Which of 13 crystals of the WC type has a maximum zone-centre phonon frequency without LO shift of 181.7 cm⁻¹, within 6.0 cm⁻¹? We calculate the maximum zone-centre phonon frequency without LO shift for one candidate at a time with SevenNet-0 in SevenNet. The table below collects the volume per atom of the candidates from earlier calculations.

| candidate | volume per atom (Å³) |
|---|---|
| NbP | 16.24 |
| CoRh | 12.61 |
| CuRh | 13.39 |
| FePd | 14.05 |
| HfTe | 23.42 |
| TaN | 10.95 |
| HfSe | 19.59 |
| CoW | 13.36 |
| MoP | 14.60 |
| WP | 14.70 |
| TiAl | 16.74 |
| NbNi | 14.71 |
| RuW | 15.12 |

Earlier results for crystals of the WC type show that those with a larger volume per atom mostly have a lower maximum zone-centre phonon frequency without LO shift. This guides the choice of the next candidate.

For the first candidate, CuRh, the calculation yields a maximum zone-centre phonon frequency without LO shift of 241.7 cm⁻¹. This is too high, so the next candidate has a larger volume per atom: RuW, at 15.12 Å³. It gives 173.6 cm⁻¹. From a straight line through the two latest points, the target lies at a volume per atom of about 14.91 Å³. Among the rest, NbNi with 14.71 Å³ is closest. It returns 231.7 cm⁻¹. This concludes the search with no crystal found. The data collected so far, together with the rule that steers the search, require volume per atom between 14.71 Å³ and 15.12 Å³ for a crystal at 181.7 cm⁻¹. None of the remaining candidates meets this condition. The closest case is that of RuW, at 173.6 cm⁻¹, and the search stops after three runs.